Finding the share of Zn replaced by Mg at which Zn3Cd3Se2S4 (P3m1) reaches a target band gap

The goal is a band gap of 2.51 eV for Zn3Cd3Se2S4 (P3m1), within 0.03 eV, by adjusting the share of Zn replaced by Mg. The runs below were done with HSE06 in VASP. For the structures themselves, a relaxation with PBE was done first, and these calculations start from it. Of all the settings one might want, only 0, 33.3, 66.7 and 100 % can actually be computed.

I started at 33.3 %, which gives 2.33 eV.

Since the result is too low and a single run cannot tell the direction, I checked 66.7 % as well. The result there is 2.51 eV. That is within tolerance of the target, so the search stops here.